At which strain along [1-100] under uniaxial stress would the static permittivity of Ga2O3 (R-3c) come to 15.70, within 0.08? This was determined by r2SCAN calculations in the unnamed code. Runs were possible only at the following settings: 0, +1.5, +3 and +4.5 %.

A first calculation was made at 0 %. The result was 14.15.

A value that was too low came from the first run, which had used the setting at the end of the range. The search therefore continued with +1.5 % on the only side left, and this run gave 14.52.

The last step had gone the right way but not far enough, so the next run was made at +3 %, further on. It gave 15.02.

A straight line through the last two runs reached the target at about +5.0 %. The nearest setting available was +4.5 %, which gave 15.68.

This value was accepted as within the tolerance, which ended the search.